Calculations with r2SCAN, run in the unnamed plane-wave code, were set up to find the biaxial strain in the (0001) plane at which the strain normal to the plane of Si3SnC2 (P3m1) reached −0.571 %, give or take 0.060 %. Only a fixed set of settings was available for the simulations: -2.4, -1.2, +1.2 and +2.4 %.

Starting at +1.2 %, the calculation returned −0.365 %.

The value so far was too high. Since a crystal that is stretched in a plane usually gets thinner across it, the next run used +2.4 %, which gave −0.682 %. Neither of the two neighbouring settings, +1.2 % and +2.4 %, gave a result within the tolerance, even though −0.571 % lay between their values. The best of them was +2.4 %, with −0.682 %. A straight line between the two results met the target at roughly +2.0 %.